Here the task is to find, among 13 crystals that contain beryllium, a crystal with an effective hole mass of 0.177 mₑ, within 0.020 mₑ. The effective hole mass is calculated in GPAW with PBE, candidate by candidate. Earlier calculations give the band gap of each candidate, as listed below.

| candidate | structure | band gap (eV) |
|---|---|---|
| Be3CdSe2S2 | P3m1 | 2.3 |
| MgBeCd2Te4 | Cm | 1.3 |
| Zn3Be3Se2S4 | Cm | 2.8 |
| BeCd2Te2Se | I-4m2 | 0.9 |
| ZnBeTeSe | P3m1 | 1.2 |
| Be2CdHgSe4 | P3m1 | 0.7 |
| ZnBeS2 | P3m1 | 3.1 |
| Be2SiGeAs4 | I-4 | 0.6 |
| Mg2BeSeS2 | P3m1 | 2.5 |
| ZnBe3Hg2Te6 | P3m1 | 0.6 |
| Be6Te5Se | Cm | 2.0 |
| KBe2BO3F2 | R32 | 6.1 |
| Be2CdHgTe4 | P3m1 | 0.8 |

The choice of candidates rests on earlier results for crystals that contain beryllium: in these, a larger band gap usually comes with a larger effective hole mass.

First, ZnBeTeSe is calculated. Its effective hole mass comes out as 0.296 mₑ. Too high a result calls for a smaller band gap. The choice falls on Be2CdHgTe4, whose band gap is 0.8 eV, and it gives 0.237 mₑ. To bring the value down, a crystal with a smaller band gap is needed. Be2CdHgSe4, with 0.7 eV, gives 0.278 mₑ. The result for Be2CdHgSe4 moved away from the target, against the rule of thumb, so the band gap is not all that counts. The search goes on. Since the value is too high, Be2SiGeAs4 is chosen next for its smaller band gap of 0.6 eV. It yields 0.190 mₑ. This crystal is therefore the one sought, and the search ends.